**Finding a target band gap among crystals that contain boron**

The question was which of 10 crystals that contain boron comes to a band gap of 2.022 eV, within 0.200 eV. I calculated the band gap one candidate at a time with PW91 in VASP 6.6.1. The following table gives the mean nearest-neighbour distance of all the candidates, as found in earlier calculations.

| candidate | structure | mean nearest-neighbour distance (Å) |
|---|---|---|
| TiB | Pnma | 2.0826 |
| SrAl2B2O7 | R32 | 1.5568 |
| BN | zinc blende | 1.5692 |
| MoB2 | P6_3/mmc | 1.9384 |
| SrAl2B2Se7 | R32 | 2.1380 |
| LiPt3B | P6/mmm | 2.2752 |
| NbVBC | R3m | 2.1674 |
| Al2InBN4 | P-42m | 1.7848 |
| LaB2 | I4/mmm | 1.9314 |
| SrSnB2O6 | R-3 | 1.5732 |

The choice was guided by earlier results for crystals that contain boron, where those with a larger mean nearest-neighbour distance mostly have a smaller band gap.

To begin with I took TiB, which gave 0.000 eV. Since the result was below the target, I moved to Al2InBN4, with a smaller mean nearest-neighbour distance of 1.7848 Å, and got 1.935 eV. That matches 2.022 eV, so this crystal is the one the search was after.